Which biaxial strain in the (11-20) plane gives MgZnO2 (R-3m) the wanted volume per atom

For MgZnO2 (R-3m), the biaxial strain in the (11-20) plane is sought that brings the volume per atom to 9.39 Å³, within 0.02 Å³, using rigid-ion Morse calculations in LAMMPS. Only the settings -1.5, -0.75, 0, +0.75 and +1.5 % can be computed.

Starting at 0 %, the value is 9.29 Å³.
The current value is too low, and stretching a crystal usually gives it more volume. This points to +1.5 % as the next setting. It gives 9.48 Å³.
Drawing a straight line through the last two points puts the target near +0.79 %. At +0.75 %, the nearest available setting, the value is 9.38 Å³.
This matches the target within the tolerance. The search ends here, after three runs.